The strain along [11-20] under uniaxial stress that gives Ga2TeSe (P-6m2) a chosen density

The target is a density of 5.25 g/cm³ for Ga2TeSe (P-6m2), within 0.01 g/cm³. The setting to vary is strain along [11-20] under uniaxial stress. Each run uses PBE+D3(BJ) in VASP. The settings at which a calculation may be performed are restricted to -2, -1, 0, +1 and +2 %.

The search begins at +2 %. There the value is 5.22 g/cm³.

So far the result was too low. It is known that stretching a crystal usually lowers its density. That pointed to 0 % as the next setting. The run gave 5.28 g/cm³.

A linear estimate puts the target near +1.0 %. The nearest setting available is +1 %. There the result is 5.25 g/cm³.

The target is met within the tolerance. That ends the search after three runs.